## Search among crystals of space group R-3m for a specified formation energy

For 10 crystals of space group R-3m, the task is to find one whose formation energy equals -1.36 eV/atom within 0.06 eV/atom, by calculating the formation energy of single candidates in Quantum ESPRESSO with PBE. The mean atomic mass is known for all candidates, as shown in the table.

\begin{tabular}{lr}
\hline
candidate & mean atomic mass (u) \\
\hline
Hf3Ti2N5 & 70.12 \\
Hg2TeS & 140.21 \\
AlInFe2Co4 & 61.15 \\
GaIn & 92.27 \\
Y2ScInN4 & 49.20 \\
Cd3Pb & 136.11 \\
Sn4P3 & 81.11 \\
ScGaN2 & 35.67 \\
ZnCoO2 & 39.08 \\
NaLi7O4 & 11.30 \\
\hline
\end{tabular}

In earlier results for crystals of space group R-3m, the mean atomic mass and the formation energy mostly rise together: a higher mean atomic mass goes with a higher formation energy. This trend is used in selecting the next candidate.

The search begins with Hf3Ti2N5, giving -1.71 eV/atom.

As the last result is too low, GaIn, with a higher mean atomic mass (92.27 u), was calculated next and gave 0.05 eV/atom.

A linear estimate from the last two points places the target near a mean atomic mass of 74.52 u. The closest remaining candidate is Sn4P3, at 81.11 u, which yielded -0.04 eV/atom.

The range from 70.12 u to 81.11 u is indicated for the mean atomic mass of the wanted crystal by the results so far and by the rule used to guide the search. No untried candidate is found in that range, so the search is closed without a result. The closest value obtained was that of Hf3Ti2N5, -1.71 eV/atom.